This section asks which of 10 crystals of space group R-3m reaches a longitudinal speed of sound of 6.092 km/s, to within 0.100 km/s. Candidates are calculated one by one with r2SCAN in the unnamed plane-wave code. The mean nearest-neighbour distance of each candidate is known from earlier calculations. The following table lists these values.

```json
[
  {"candidate": "CuScO2", "mean nearest-neighbour distance (Å)": 1.90},
  {"candidate": "NaBiSe2", "mean nearest-neighbour distance (Å)": 2.98},
  {"candidate": "Ti3Co4Rh", "mean nearest-neighbour distance (Å)": 2.39},
  {"candidate": "GaCuO2", "mean nearest-neighbour distance (Å)": 1.88},
  {"candidate": "NaSbSe2", "mean nearest-neighbour distance (Å)": 2.93},
  {"candidate": "LiCoIrSi", "mean nearest-neighbour distance (Å)": 2.36},
  {"candidate": "Cu3AgO2", "mean nearest-neighbour distance (Å)": 1.89},
  {"candidate": "TaPd", "mean nearest-neighbour distance (Å)": 2.85},
  {"candidate": "NaAsSe2", "mean nearest-neighbour distance (Å)": 2.79},
  {"candidate": "ZrTaSi2", "mean nearest-neighbour distance (Å)": 2.61}
]
```

Among crystals of space group R-3m, a larger mean nearest-neighbour distance mostly goes with a lower longitudinal speed of sound, as earlier results show. The search uses this to choose the next candidate. Beginning with TaPd, the calculated longitudinal speed of sound is 4.466 km/s. A result that is too low calls for a smaller mean nearest-neighbour distance. The candidate LiCoIrSi has 2.36 Å. It yields 6.015 km/s. The target was 6.092 km/s, and this result lies within the tolerance. This crystal is therefore the one that was sought.